The question for LiMgAs (half-Heusler) is at which share of As replaced by Bi its transverse speed of sound reaches 2.0 km/s, within 0.1 km/s. We answer it with PET-OMAD-S calculations in UPET 0.3.1. The choice is restricted to the settings we can actually run, which are 0, 25, 50, 75 and 100 %.

We start at 0 % and get 3.3 km/s. Too high at the very first setting, which was already at the edge of the range. So the search can only continue on one side, and 50 % is the next stop. It returns 2.5 km/s.

The straight line through the two most recent runs hits the target around 81 %. At 75 %, the nearest available setting, we get 2.2 km/s. From the last two runs, a linear estimate lands at about 92 %. The closest setting we can use is 100 %. Result: 2.0 km/s. That is inside the tolerance, so the search stops here after four runs.